This search determines the biaxial strain in the (001) plane that brings the mean nearest-neighbour distance of LaTaPb2O6 (C2/m) to 2.138 Å (tolerance 0.002 Å). Each run is an r2SCAN calculation in VASP. Runs are available only at -2.4, -1.2, 0, +1.2 and +2.4 %.

The first run, at 0 %, gives 2.129 Å.

Because stretching a crystal usually moves its atoms apart, a value that is too low calls for a move toward +1.2 %. That run gives 2.139 Å.

This meets the target of 2.138 Å within the allowed deviation. No further runs are needed.

Between the runs, the interpolated setting for exactly 2.138 Å is about +1.08 %.